Among 10 crystals that contain silicon, I wanted to find one with a longitudinal speed of sound of 4.803 km/s, allowing 0.200 km/s. Rather than calculating all of them, I computed the longitudinal speed of sound with PBE in CP2K for one candidate after another. The table below gives the volume per atom for each candidate, as obtained in earlier calculations.

```
candidate	structure	volume per atom (Å³)
HfSiC2	P-4m2	13.063
SiSn	R-3m	28.083
Si2N2O	Imm2	12.208
SiSn3C4	P-43m	14.928
SiGe2	Pmn2_1	22.733
SiGe3Pb2	Cm	29.202
Mg2Si	antifluorite	21.444
SiGe5N8	F-43m	10.075
TiSi2SnO8	Immm	9.832
NiSi2	fluorite	13.499
```

To choose among the candidates, I rely on a trend seen in earlier results for crystals that contain silicon: where the volume per atom is larger, the longitudinal speed of sound is mostly lower.

The search starts with NiSi2. Its longitudinal speed of sound is 6.634 km/s. The result is above the target. Moving to a larger volume per atom, I took Mg2Si, at 21.444 Å³, which gives 7.692 km/s. The result for Mg2Si moved away from the target, contrary to the rule of thumb, so the volume per atom is evidently not all that matters. I continue the search nonetheless. Since the value exceeds the target, the next candidate should have a larger volume per atom. I chose SiGe3Pb2 (29.202 Å³) and obtained 3.533 km/s. The straight line through the previous two points meets the target at a volume per atom near 26.833 Å³. I chose SiSn, at 28.083 Å³, as the nearest remaining candidate and found 4.876 km/s. I stop here, since this crystal meets the target of 4.803 km/s.